We look for the biaxial strain in the (0001) plane that brings the volume per atom of NbNiS4 (P-6m2) to 17.31 Å³, within 0.06 Å³, using vdW-DF-cx calculations in Quantum ESPRESSO. Runs are possible only at the following settings: -1.2, 0, +1.2 and +2.4 %.

The search starts at 0 %, which gives 17.69 Å³.

So far the value is too high, and stretching a crystal usually gives it more volume. Hence the next run uses −1.2 %. Result: 17.34 Å³.

This matches the target of 17.31 Å³ within the tolerance, so the search ends after two runs.